## Crystals that contain zinc: selection by band gap

Target: a band gap of 1.228 eV, within 0.100 eV. Candidates: 11 crystals that contain zinc. Each is calculated in turn with TPSS, using VASP 6.6.1. All calculations use structures relaxed earlier with r2SCAN. Known beforehand is the mean atomic mass of every candidate:

```
candidate   structure  mean atomic mass (u)
ZnS               R3m                  48.7
Zn3TlAs2P       P-6m2                  83.0
Zn2SnTe2Se      P-3m1                  97.3
Cu2ZnSnS4        Ama2                  54.9
Zn3TeSeS         Imm2                  72.5
ZnGa2SiN4       I-42m                  36.1
Ta2ZnO6      P4_2/mnm                  58.1
Hf4ZnPt          C2/m                 162.4
Mg2Zn3CdO6       Pmmm                  37.8
ZnSn3S4          P3m1                  68.7
Ba3Ta2ZnO9      P-3m1                  65.6
```

For crystals that contain zinc, a higher mean atomic mass has mostly gone with a smaller band gap in earlier results, and the choice follows this.

First candidate: ZnS, with 2.370 eV.

Since the value is too high, the next candidate has a higher mean atomic mass: Zn3TlAs2P, with 83.0 u. Result: 0.000 eV.

By a straight line through the last two points, the target lies near a mean atomic mass of 65.2 u. Ba3Ta2ZnO9, with 65.6 u, comes closest and gives 3.561 eV.

A linear estimate puts the target at a mean atomic mass of about 77.0 u. Zn3TeSeS, at 72.5 u, is the nearest remaining candidate and gives 1.269 eV.

This matches the target of 1.228 eV, so this crystal is the one sought. The search ends after four runs.